WC calculations in GPAW 26.7.0 are run one candidate at a time to find which of 9 crystals of the CsCl type has an elastic constant C44 of 29 GPa, within 3 GPa.

Earlier calculations give the volume per atom for each candidate, as listed below.

```
candidate  volume per atom (Å³)
YZn                        21.8
LiHg                       17.7
LiMg                       20.2
LiZn                       14.2
ZnCu                       12.4
ZnAu                       15.5
ZnIn                       20.3
FePt                       13.8
ZnAg                       15.2
```

For crystals of the CsCl type, earlier results indicate that the elastic constant C44 is mostly lower where the volume per atom is larger, which informs the choice of candidate. Starting with ZnAg, the elastic constant C44 comes out as 64 GPa. Since the result is too high, LiMg is chosen for its larger volume per atom (20.2 Å³). It gives 29 GPa. This matches the target of 29 GPa within the tolerance, and after two runs the crystal sought has been found.